Our aim was to tune the pressure until the mean nearest-neighbour distance of Ti3Al2Mo3C4 (P-3m1) came within 0.002 Å of 2.220 Å. All runs were done in CP2K with PBEsol. The calculations could be done at 0, 4, 8 and 12 GPa only.

The run at 12 GPa comes out at 2.187 Å.

Our current value is too low. From physics we expect that pressure usually brings the atoms closer together. Following that, we chose 4 GPa, and it gave 2.208 Å.

From a straight line through the last two runs we expect the target at about -0.6 GPa. The nearest setting is 0 GPa, giving 2.219 Å.

This meets the target of 2.220 Å within the tolerance, which ends the search.